The volume per atom of InP (zinc blende) depends on the uniaxial strain along z. Target: 25.83 Å³, tolerance 0.04 Å³. Each run is a PBEsol calculation in the unnamed code. Results can be obtained only for 0, +0.46, +1.82 and +3.12 %.

The first run is at 0 %. It gives 25.40 Å³. Current result: too low. From physics, stretching a crystal usually gives it more volume. So the search moves to +0.46 %. Result: 25.51 Å³. A linear estimate puts the target near +1.80 %. The run at +1.82 %, the nearest available, gives 25.86 Å³. This falls within the tolerance, and the search is done.